Which of 14 crystals of three elements has a maximum zone-centre phonon frequency without LO shift of 272.7 cm⁻¹, within 20.0 cm⁻¹? Calculations with MACE-MPA-0 in MACE answer this, one candidate at a time.

Earlier calculations provide the volume per atom for every candidate, as collected below.

| candidate | volume per atom (Å³) |
|---|---|
| Ta3Nb4P7 (C2/m) | 15.702 |
| Mn5HgTe6 (P3m1) | 33.995 |
| VFeB (P-62m) | 9.229 |
| In2Ni3Sn (P-6m2) | 17.532 |
| Eu2ZnAl3 (R-3m) | 21.688 |
| HfV3Se8 (P1) | 20.595 |
| Fe2BSb (P2_1) | 13.904 |
| CrGaO3 (R3c) | 10.155 |
| LaMg2Al3 (P6/mmm) | 21.559 |
| In4BiSb3 (P-43m) | 36.894 |
| CrCoSn2 (P2/m) | 18.157 |
| KCu4O3 (P4/mmm) | 13.938 |
| V6NiSi (Pm-3) | 12.642 |
| Ga2AsP (P-4m2) | 22.203 |

Earlier results for crystals of three elements show that those with a larger volume per atom mostly have a lower maximum zone-centre phonon frequency without LO shift. This guides the choice among the candidates.

1. Taking LaMg2Al3 as the first candidate, we obtain a maximum zone-centre phonon frequency without LO shift of 357.2 cm⁻¹.
2. Since the result exceeds the target, we turn to a larger volume per atom and take Eu2ZnAl3, with 21.688 Å³, which gives 264.8 cm⁻¹.

This is the crystal that was sought, and the search ends here.